### A wanted volume per atom sought among crystals that contain sulfur

To identify which of 10 crystals that contain sulfur reaches a volume per atom of 31.6 Å³, within 0.5 Å³, the candidates are calculated in turn with r2SCAN in the unnamed code. For every candidate, the mean atomic mass is already available, as listed below.

| candidate | structure | mean atomic mass (u) |
|---|---|---|
| TaVS5 | Cmmm | 56.03 |
| GaPSe2S2 | C2 | 53.79 |
| Na2S | P6_3/mmc | 26.01 |
| MgZnS2 | I-42d | 38.45 |
| Li2Ga2SeS3 | C2 | 41.06 |
| AgSbS | Pnma | 87.23 |
| In2FeS4 | spinel | 59.10 |
| Pb6Te3Se2S | Pmm2 | 151.33 |
| Cd2TeS | P4/mmm | 96.12 |
| BaSO3 | P2_1/m | 43.48 |

For crystals that contain sulfur, a higher mean atomic mass has mostly been found together with a larger volume per atom. The next candidate is chosen on this basis. BaSO3 is calculated first and yields 16.4 Å³. The value lies below the target. The next candidate, Pb6Te3Se2S, has a higher mean atomic mass (151.33 u) and yields 31.9 Å³. The crystal sought is thus found after two runs.